We seek the thickness of a film with (110) faces at which Ta (bcc) has a mean nearest-neighbour distance of 2.8456 Å, within 0.0040 Å. The calculations use MACE-MPA-0 in MACE 0.3.16. We can run the calculation at 4.6, 9.3, 13.9 and 18.5 Å, and at no other setting.

A run at 13.9 Å comes first. It returns 2.8334 Å. Too low. A single run cannot show the direction. The next run is at 9.3 Å. It yields 2.8107 Å. This moved away from the target. We turn around and try 18.5 Å. The value is 2.8437 Å. This is close enough. The search is complete after three runs.